In this part we want to find which of 10 crystals of three elements has a band gap of 0.652 eV, within 0.060 eV. The band gap is calculated for one candidate at a time with r2SCAN-L in VASP 6.6.1. The geometries were relaxed first, using r2SCAN+rVV10, and then kept fixed for these calculations.

The known mean atomic mass values of the candidates are these:

| candidate | mean atomic mass (u) |
|---|---|
| Ge4SeS3 (Pm) | 58 |
| GePb3Se4 (C2/m) | 126 |
| B2PN (Amm2) | 17 |
| ZnPb2H6 (P2_1/c) | 54 |
| ZnH6C2 (P2_1/c) | 11 |
| Ge2Sb2Te5 (P-3m1) | 114 |
| Ge4Se3S (Pm) | 70 |
| B4PN3 (Imm2) | 15 |
| SnPb3Se4 (C2/m) | 132 |
| Mo4Te3S5 (Cm) | 77 |

Our choice was guided by earlier results for crystals of three elements, where those with a higher mean atomic mass mostly have a smaller band gap. For ZnPb2H6, our first candidate, we get a band gap of 1.159 eV. The result is too high. Ge4Se3S, with a mean atomic mass of 70 u, is a candidate with a higher mean atomic mass, and it gives 1.133 eV. Since this is too high, the next candidate should have a higher mean atomic mass. We chose Mo4Te3S5 (77 u) and got 0.669 eV. This matches 0.652 eV within the tolerance, so the search is over.